## Matching a wanted band gap within a set of crystals of three elements

In this section, 11 crystals of three elements were searched for one with a band gap of 3.7 eV to within 0.2 eV. The runs were made one after another with r2SCAN+rVV10 in VASP. All structures used here had first been relaxed with PBEsol. The table below lists the mean atomic mass of the candidates, which was known before the search began.

```
candidate  structure  mean atomic mass (u)
Zr5TiN6         C2/m                 49.00
SnSiO4        C222_1                 35.13
KYS2            R-3m                 48.03
Si2SnO6         C222                 30.10
HfGeO3          I4/m                 59.82
K2NaN9          C2/m                 18.94
Al2Ge2O7        C2/c                 28.29
Ta3NbP4           C2                 94.96
AlMoN2        P4/mmm                 37.74
Ag3PtSn4        P2/m                124.19
Ga3PO7           R3m                 32.01
```

Among crystals of three elements, a higher mean atomic mass had mostly gone with a smaller band gap in earlier results. The choice of candidates followed this trend. A first calculation, for AlMoN2, gave a band gap of 0.0 eV. The result fell short of the target, and a candidate with a lower mean atomic mass was chosen, K2NaN9 at 18.94 u. This gave 4.6 eV. By a linear estimate through the last two results, the target lay at a mean atomic mass of about 22.62 u. Of those not yet calculated, Al2Ge2O7, at 28.29 u, came closest. It gave 4.2 eV. A straight line through the two most recent results met the target at a mean atomic mass of about 39.98 u. Since SnSiO4 came nearest with 35.13 u, it was taken next and gave 3.6 eV. The crystal examined last was accordingly the one being looked for.